Target: a phonon-limited resistivity at 300 K of 12.97 μΩ cm, give or take 0.40 μΩ cm. Candidates: 11 crystals of space group I4/mmm. Method: r2SCAN in the unnamed code, one crystal per run. Known Fermi velocities of the candidates, from earlier calculations:

```
candidate  mean Fermi velocity (×10⁵ m/s)
ScAg2                               5.517
Cu2Pd                               9.144
Au3Pd                               9.882
InAu3                              12.135
Cu3Au                              10.810
ScAu2                               6.038
WMo2                                7.518
ScCu2                               5.331
Au3Pt                               9.621
AuPt2                               3.716
Cu3Ge                               8.948
```

Among crystals of space group I4/mmm, a higher Fermi velocity has mostly gone with a lower phonon-limited resistivity at 300 K in earlier results, so the search uses that. The first crystal calculated is WMo2. Result: 5.84 μΩ cm. The value falls short. A lower Fermi velocity should help, so AuPt2, at 3.716 ×10⁵ m/s. It gives 12.71 μΩ cm. So this is the crystal we were looking for.